Our task is to locate the biaxial strain in the (010) plane that brings the volume per atom of Sn2Te3S (Cm) to 31.12 Å³, within 0.10 Å³, by means of r2SCAN+D3(BJ) calculations in VASP. Runs may be carried out at -3, -1.5, 0, +1.5 and +3 %, and at no other settings.

A first calculation at 0 % gives a value of 30.01 Å³. Because stretching a crystal usually gives it more volume, a result that is too low tells us on which side of the current setting to look. The next run uses +3 % and yields 31.16 Å³. The result therefore meets the target within the tolerance. In total, two runs were needed.